Which of 8 films that contain silicon has a work function of 4.761 eV, within 0.020 eV? You calculate the work function for one candidate at a time with PBE in GPAW. For each candidate we already know the mean nearest-neighbour distance from previous calculations, as the table shows.

| candidate | crystal structure | film | mean nearest-neighbour distance (Å) |
|---|---|---|---|
| SrSi2(001) | P4_332 | 4.9 Å | 2.63 |
| Ti3Pt3SiGe2(100) | I-4m2 | 6.3 Å | 2.51 |
| Pd2SiGe(110) | P4/mmm | 4.3 Å | 2.54 |
| TiVCo2Si2(010) | P2_1/m | 3.6 Å | 2.30 |
| NiPtSi(110) | half-Heusler | 3.9 Å | 2.37 |
| SiGe2Pb(11-20) | R3m | 8.5 Å | 2.52 |
| Ta2WMoSi8(010) | Cmm2 | 12.0 Å | 2.56 |
| Pt2SiGe(010) | P2_1/m | 3.7 Å | 2.46 |

Past results for films that contain silicon guide the search. In these crystals a larger mean nearest-neighbour distance mostly means a smaller work function.

The search begins with NiPtSi(110). The calculation yields a work function of 5.122 eV. Since the value exceeds the target, Ti3Pt3SiGe2(100) comes next, with a larger mean nearest-neighbour distance of 2.51 Å. It gives 4.297 eV. A straight line through the two latest results reaches the target at a mean nearest-neighbour distance of about 2.43 Å. The best match left is Pt2SiGe(010) (2.46 Å), and it yields 4.860 eV. The search ends here without a match. The results so far and the rule that guides the search place the mean nearest-neighbour distance of the wanted crystal between 2.46 Å and 2.51 Å, but none of the untried candidates lies in that range. The closest result is that of Pt2SiGe(010), at 4.860 eV.